## Screening crystals that contain nitrogen for a target minimum direct gap

We search 14 crystals that contain nitrogen for a minimum direct gap of 0.8 eV, within 0.2 eV. One candidate is calculated at a time, with revPBE+D3(BJ) in Quantum ESPRESSO. Before these calculations, all structures had been relaxed with PBEsol. Each candidate's mean atomic mass is already known. It is listed below.

```
candidate   structure  mean atomic mass (u)
Al2Ga3BN6          Cm                  29.8
AlBAsN            R3m                  31.7
Sr2CN2Cl2        C2/m                  40.9
AlBPN             R3m                  20.7
In4N3Cl3           Cm                  60.8
AlGa2In3N6       P31m                  49.6
Ge3N4          P6_3/m                  39.1
AlIn5N6            Cm                  57.1
MgGeN2            R3m                  31.2
Si3N4          P6_3/m                  20.0
GaAl3N4          P3m1                  25.8
GaAlN2           P3m1                  31.2
Ca3SbN          Pm-3m                  51.2
Si2GeN4        P2_1/m                  26.4
```

For crystals that contain nitrogen, earlier results link the two properties. Those with a higher mean atomic mass mostly have a smaller minimum direct gap. The next candidate is chosen on this basis.

First candidate: AlBPN. Result: 1.7 eV.

The result is above the target. Next is Si2GeN4, whose mean atomic mass is higher, at 26.4 u. It gives 3.9 eV.

The result for Si2GeN4 moved away from the target, against the rule of thumb. So mean atomic mass is not all that counts. The search goes on. Since we are above the target, we move to a higher mean atomic mass and try AlGa2In3N6, with a mean atomic mass of 49.6 u. This gives 0.7 eV.

This is the one that was looked for. The search stops after three runs.